# MgZn2Te3 (Imm2): search over biaxial strain in the (001) plane for a target minimum direct gap

Calculations with r2SCAN in VASP 6.6.1 were used to find the biaxial strain in the (001) plane that brought the minimum direct gap of MgZn2Te3 (Imm2) to 1.87 eV, within 0.01 eV. Settings available for the runs: 0, +1, +2 and +3 %. Nothing in between could be run.

A first calculation at 0 % gave 2.12 eV. The result of the first run, made at an end of the range of settings, was too high. That left only the settings on one side. +2 % was tried next and gave 1.96 eV.

A straight line through the last two runs reached the target at about +3.1 %. The nearest available setting was +3 %, which gave 1.87 eV. That met the target within the tolerance. The search was closed after three runs.

The runs were as follows, in the order they were done.

```
strain (%),minimum direct gap (eV)
0,2.12
2,1.96
3,1.87
```